**A target band gap among crystals of three elements**

This search looks for a crystal with a band gap of 0.82 eV, within 0.10 eV, among 9 crystals of three elements. The band gap is calculated with r2SCAN in GPAW, one candidate at a time. Structure relaxation was done in a separate step with LDA.

The table below gives the known mean atomic mass of each candidate.

\begin{tabular}{lr}
\hline
candidate & mean atomic mass (u) \\
\hline
HfGe5N8 (R-3m) & 46.7 \\
Ga3AlAs4 (Cm) & 67.0 \\
PdPt3Si4 (Pm) & 100.5 \\
GaInN2 (Pmn2\_1) & 53.1 \\
In2AsP (Pmn2\_1) & 83.9 \\
Li8SnO6 (P6\_3cm) & 18.0 \\
Li2MnO3 (C2/m) & 19.5 \\
MgCuAg (Imma) & 65.2 \\
In3AsP2 (P3m1) & 80.2 \\
\hline
\end{tabular}

Among crystals of three elements, a higher mean atomic mass mostly goes with a smaller band gap. The search uses this to choose the next candidate. Candidate one is Ga3AlAs4. It yields 1.26 eV. This result is too high. The next candidate therefore has a higher mean atomic mass. It is In3AsP2, with a mean atomic mass of 80.2 u. Its result is 0.81 eV. This is the crystal the search was looking for. It was found after two runs.